Screening films that contain gallium by ionisation energy

The task was to find, among 14 films that contain gallium, one whose ionisation energy was 5.250 eV within 0.050 eV. Candidates were calculated one at a time with PBE+D3(BJ) in VASP. Before these calculations, the crystal structures were relaxed with PBEsol.

From earlier calculations, the candidates had the following values of band gap:

| candidate | crystal structure | film | band gap (eV) |
|---|---|---|---|
| Ga2PN(11-20) | R3m | 7.0 Å | 1.043 |
| AlGa2SbAs2(010) | Imm2 | 8.3 Å | 0.752 |
| GaInSb2(11-20) | P3m1 | 8.9 Å | 0.930 |
| Ga5As3P2(11-20) | R3m | 7.9 Å | 1.047 |
| Al2GaP3(010) | Imm2 | 17.4 Å | 1.146 |
| Ga2InN3(100) | Cmc2_1 | 9.9 Å | 1.271 |
| InGaZnO4(11-20) | R3m | 8.3 Å | 1.435 |
| GaAs(10-10) | wurtzite | 13.9 Å | 0.826 |
| Ga3SbAs2(100) | I-4m2 | 4.1 Å | 0.962 |
| GaCuSe2(110) | I-42d | 7.9 Å | 1.125 |
| Ga2In3SbAs4(100) | Imm2 | 4.2 Å | 0.972 |
| Ga2BSb2As(100) | Imm2 | 4.0 Å | 0.860 |
| Ga2In3As2P3(11-20) | R3m | 8.2 Å | 1.199 |
| BaGa2As2(010) | P2_1/c | 19.7 Å | 0.901 |

Earlier results for films that contain gallium showed that those with a larger band gap mostly had a higher ionisation energy, and this guided the choice.

We started with AlGa2SbAs2(010), which gave 4.761 eV.

Since the result was too low, we chose BaGa2As2(010), with a larger band gap of 0.901 eV. It gave 3.507 eV.

BaGa2As2(010) did not follow the rule of thumb, and its result moved away from the target. The band gap was clearly not all that mattered, and we kept going. To bring the value up, we picked InGaZnO4(11-20), with a larger band gap of 1.435 eV, and obtained 6.040 eV.

From a straight line through the two latest results, the target lay near a band gap of 1.268 eV. We took Ga2InN3(100), at 1.271 eV, and obtained 6.052 eV.

Against the rule, the result for Ga2InN3(100) was further from the target. Factors other than the band gap played a part, and the search went on. Since the result was too high, we chose Ga2PN(11-20), with a smaller band gap of 1.043 eV. It gave 5.280 eV.

It met the target of 5.250 eV, so no further crystals were examined.